Exercise: which of 14 films that contain aluminium has an electron affinity of 4.596 eV, within 0.040 eV? The electron affinity is calculated with PBEsol in GPAW 26.7.0, one candidate at a time. Start from band gap, known for each candidate from earlier calculations.

```
candidate        crystal structure    film  band gap (eV)
NbAlO4(100)                   C2/m  11.6 Å            3.3
AlGa2Sb3(110)               C222_1  17.4 Å            0.6
AlGa2SbAs2(100)             Pmn2_1   4.1 Å            1.5
GaAlSb2(11-20)                P3m1   6.5 Å            0.4
Al5AsP4(100)                  Imm2   7.8 Å            1.3
VAlC2(11-20)                   R3m   9.8 Å            0.8
AlInTeC(11-20)                 R3m   5.8 Å            0.4
InAlN2(110)                  I-42d  10.0 Å            1.0
AlIn2N3(010)                  Imm2  15.2 Å            0.6
Al3Sb2As(11-20)               P3m1   8.5 Å            0.7
AlCoO3(0001)                   R-3  17.1 Å            0.7
AlCuO2(100)                 Pna2_1   5.2 Å            0.9
Y2ScAlO6(11-20)              P-6m2   3.5 Å            3.6
AlIn3N4(11-20)                P3m1   5.1 Å            0.5
```

Guide: in earlier results for films that contain aluminium, the electron affinity is mostly smaller where the band gap is larger.

Calculating AlGa2Sb3(110) first yields an electron affinity of 4.109 eV. Since the value is too low, GaAlSb2(11-20) follows, its band gap being smaller at 0.4 eV. It yields 4.605 eV. This crystal meets the tolerance and ends the search.